# The volume per atom of CoIrRu2 (P3m1) as a function of biaxial strain in the (0001) plane

The target is a volume per atom of 13.58 Å³ for CoIrRu2 (P3m1), within 0.03 Å³. We calculate with MACE-MPA-0 in MACE to locate the biaxial strain in the (0001) plane that gives it. Runs are available at -1, 0, +1 and +2 % and at no other setting.

The first run, at 0 %, gives 13.41 Å³. With the value too low, the study turns to the side that the physics favours, because stretching a crystal usually gives it more volume. It runs +2 % and obtains 13.76 Å³. From the last two runs, a linear estimate puts the target at about +1.0 %. The run at +1 %, the nearest available setting, returns 13.58 Å³. That meets the target of 13.58 Å³ within the tolerance, and the search stops after three runs.